### Tuning the in-plane stress of Y2Tl2S3O (Pm) by biaxial strain in the (001) plane

Which biaxial strain in the (001) plane gives Y2Tl2S3O (Pm) an in-plane stress of -1.316 GPa? The tolerance is 0.200 GPa. Runs with PET-MAD-S 1.6 in UPET 0.3.1 settle this. Only the settings -2, -1, +1 and +2 % are available for runs.

The search starts at +2 %. The value there is 2.161 GPa. The result up to now is too high. The relevant fact is that more stretching needs more tensile stress. This points toward +1 %. At +1 % the value is 1.088 GPa. A linear estimate from the last two runs puts the target near -1.2 %. The run is made at -1 %, the closest setting. The result is -1.232 GPa. This meets the target. The answer is -1 %, with a value of -1.232 GPa. The search took three runs.

Every run is listed in the table that follows. The rows keep the order in which the runs were made.

| strain (%) | in-plane stress (GPa) |
|---|---|
| 2 | 2.161 |
| 1 | 1.088 |
| -1 | -1.232 |